## Finding the strain along [110] under uniaxial stress that gives TaP (I4_1md) a chosen density

We want to know at which strain along [110] under uniaxial stress the density of TaP (I4_1md) reaches 11.300 g/cm³, within 0.007 g/cm³. We answer this with OFR2 calculations in VASP 6.6.1. Runs are available at -0.8, 0, +0.8 and +1.6 % and at no other settings.

Starting at 0 %, we get a result of 11.258 g/cm³. The value obtained so far is too low. Since stretching a crystal usually lowers its density, the next run uses −0.8 %, which gives 11.301 g/cm³. That is within the tolerance, and the search stops here, after two runs in total. By interpolation between the runs, exactly 11.300 g/cm³ would fall at roughly −0.781 %.